Which of the crystals that contain zinc has the wanted formation energy

Here are 14 crystals that contain zinc. We want one whose formation energy comes to -2.115 eV/atom, within 0.070 eV/atom. Candidates are calculated one after another with PBEsol in Quantum ESPRESSO. The volume per atom of every candidate is known from previous calculations. Here they are.

| candidate | volume per atom (Å³) |
|---|---|
| Ca4ZnCdN4 (Cmmm) | 16.2 |
| MgZn3Hg2Se6 (Cm) | 25.0 |
| ScZnAlSnN4 (Pm) | 12.8 |
| Zn4TeSeS2 (P3m1) | 22.0 |
| ZnPb3S4 (Pm-3m) | 23.5 |
| CaZnO2 (P3m1) | 14.4 |
| ZnCdO2 (Cm) | 13.8 |
| ZnBePbSe3 (P3m1) | 24.3 |
| ZnSnS2 (P4/mmm) | 19.8 |
| MgZn2CdSi2O8 (C2/m) | 10.2 |
| Zn6Te2SeS3 (Pmm2) | 22.4 |
| MgZnGe2O4 (P3m1) | 13.9 |
| Sc2ZnO4 (spinel) | 11.7 |
| ZnPbS2 (P-4m2) | 25.8 |

In earlier results for crystals that contain zinc, those with a larger volume per atom mostly had a higher formation energy. This rule shapes which candidate comes next.

The search opens with Ca4ZnCdN4. Its formation energy is -0.722 eV/atom. That is too high, so the next candidate should have a smaller volume per atom. The choice is MgZn2CdSi2O8, whose volume per atom is 10.2 Å³. It gives -2.123 eV/atom. This crystal matches -2.115 eV/atom closely enough. The search is over.